**Band gap of Ga2InP3 (I-4m2) as a function of shear strain between [100] and [001]**

Runs with HSE06@PBE in GPAW 26.7.0 are used to find the shear strain between [100] and [001] at which Ga2InP3 (I-4m2) reaches a band gap of 2.013 eV. A deviation of up to 0.020 eV is accepted. The geometries used here were relaxed with PBEsol first. Runs are possible only at 0, +2.25, +4.5 and +6.75 %.

A run at +4.5 % comes first. It gives 1.797 eV. The value is too low. With one point the direction is unclear. At +6.75 %, the second run gives 1.568 eV. The last two runs, joined by a straight line, hit the target near +2.4 %. The closest available setting is +2.25 %, which gives 1.972 eV.

Not far enough yet. Continuing in the same direction to 0 % gives 2.023 eV. This is close enough to the target of 2.013 eV. The search is complete. By interpolation, the value would be exactly 2.013 eV at about +0.44 %.

The table below lists all runs in the order they were made.

| strain (%) | band gap (eV) |
|---|---|
| 4.5 | 1.797 |
| 6.75 | 1.568 |
| 2.25 | 1.972 |
| 0 | 2.023 |